### Finding the strain along [001] under uniaxial stress at which Sc3InN4 (C2/m) reaches a given volume per atom

At which strain along [001] under uniaxial stress would the volume per atom of Sc3InN4 (C2/m) come to 11.920 Å³, within 0.010 Å³? This was determined by PBE calculations in the unnamed plane-wave code. Runs were possible only at the following settings: -1.5, -0.75, 0, +0.75 and +1.5 %.

The search began at 0 %, which gave 11.868 Å³. At this point the result was too low. It is known that stretching a crystal usually gives it more volume. The search therefore moved to +0.75 %, which gave 11.923 Å³. This value was accepted as within the tolerance, which ended the search. An interpolation between the runs placed the exact value of 11.920 Å³ at about +0.709 %.